## Locating a prescribed band gap within crystals of four elements

This search runs through 10 crystals of four elements one at a time, calculating the band gap with HSE06@PBE in GPAW 26.7.0, until one gives 1.69 eV within 0.07 eV. The geometries had been relaxed with PBE+D3(BJ) before the present calculations. The following table gives the mean atomic mass of each candidate, known before the search.

| candidate | structure | mean atomic mass (u) |
|---|---|---|
| LiAsNF | R3m | 28.72 |
| LiLuH2F2 | R3m | 36.99 |
| As2SeSCl2 | P2_1/m | 55.30 |
| Ga6TeSe2S3 | Cm | 66.67 |
| SbAsTe2S | R3m | 96.79 |
| NaAuICl | Pmm2 | 95.58 |
| Hf2PS2Cl | Pm | 81.25 |
| Ga5InSe4S2 | Cm | 70.29 |
| Ga3In5Se6S2 | P3m1 | 82.58 |
| K2Na2Br2O | I4/mmm | 42.85 |

The choice of the next candidate follows a trend from earlier results for crystals of four elements: where the mean atomic mass is higher, the band gap is mostly smaller. For LiAsNF, the first candidate, the band gap is 2.54 eV. The result exceeds the target. Next comes K2Na2Br2O, whose mean atomic mass is higher at 42.85 u. Result: 2.70 eV. The result for K2Na2Br2O moved away from the target, against the rule of thumb. The mean atomic mass alone does not decide the outcome. The search continues. Since the value is above the target, the search moves to a higher mean atomic mass. As2SeSCl2, at 55.30 u, yields 1.96 eV. Linear estimate from the last two results: a mean atomic mass of about 59.84 u. The closest remaining candidate is Ga6TeSe2S3, at 66.67 u. Result: 1.68 eV. The search ends with this crystal.